The question is at which biaxial strain in the (001) plane the isotopically pure lattice thermal conductivity at 300 K of Be2C (antifluorite) reaches 131 W/(m K), within 4 W/(m K), and PBEsol calculations in GPAW are used to find it. Runs are only possible at -3, -1.5, 0, +1.5 and +3 %, so the answer has to come from one of those settings.

The search begins at 0 %, which gives 113 W/(m K). That is too low, and since a single run does not show which way to go, a second run was made at +3 %, giving 78 W/(m K). A linear estimate from the last two results points to roughly -1.5 %. Running at -1.5 %, the nearest setting to that, gives 132 W/(m K). That falls within the tolerance, so no further runs are needed.